## Which share of Ge replaced by P yields the wanted lattice parameter a for Ge3Sn (R3m)

The lattice parameter a of Ge3Sn (R3m) should come to 4.2107 Å, within 0.0020 Å. The share of Ge replaced by P that achieves this is sought with LDA in SIESTA 5.4.2. The available settings are 0, 4.76, 8.33 and 16.67 %, and nothing in between can be run.

The first run, at 8.33 %, gives 4.1833 Å.

Too low so far. With a single point the direction is unknown, so 0 % is tried next, giving 4.1651 Å.

Drawing a straight line through the last two results puts the target at about 20.9 %. The run at 16.67 %, the nearest setting, gives 4.2119 Å.

That is within the tolerance of the target, so the search ends.